This section identifies which of 10 crystals that contain chlorine has an electronic permittivity of 5.9, within 0.1. The electronic permittivity is calculated for one candidate at a time with PBEsol in Quantum ESPRESSO 7.5. Earlier calculations give the minimum direct gap of each candidate, as listed in the following table.

\begin{tabular}{lr}
\hline
candidate & minimum direct gap (eV) \\
\hline
BaNa4S2Cl2 (P4/mmm) & 2.38 \\
Ag5PS4Cl2 (Amm2) & 1.58 \\
Na3Cl2F (I4/mmm) & 4.86 \\
PbCl2 (Pnma) & 3.84 \\
TlCl (CsCl type) & 1.79 \\
CsKHCl (P4mm) & 3.20 \\
RbGeCl3 (P2\_1/m) & 3.52 \\
Na2ClF (R-3m) & 4.17 \\
LaClO (P4/nmm) & 3.98 \\
K2TeCl6 (Fm-3m) & 2.65 \\
\hline
\end{tabular}

Earlier results for crystals that contain chlorine show that those with a larger minimum direct gap mostly have a lower electronic permittivity. This trend guides the choice of candidates.

1. For the first candidate, Ag5PS4Cl2, the calculation gives 7.0.
2. The value lies above the target. The search therefore moves to BaNa4S2Cl2, with a larger minimum direct gap of 2.38 eV, and obtains 3.1.
3. A straight line through the last two results places the target at a minimum direct gap of about 1.81 eV. Of the remaining candidates, TlCl comes closest (1.79 eV) and gives 5.9.

The result matches the target of 5.9 within the tolerance, so this is the crystal that was looked for.